For Ba2NF (P-3m1), the biaxial strain in the (0001) plane is varied until the mean nearest-neighbour distance equals 2.87 Å within 0.01 Å. Each run is a CHGNet 0.3.0 calculation in the chgnet package. Runs are available only at the following settings: 0, +1.5, +3 and +4.5 %.

The search starts at 0 %, which gives 2.83 Å.

Status: too low. Because stretching a crystal usually moves its atoms apart, the search moves to +3 %, which yields 2.87 Å.

The target of 2.87 Å is met within tolerance, and the search stops here.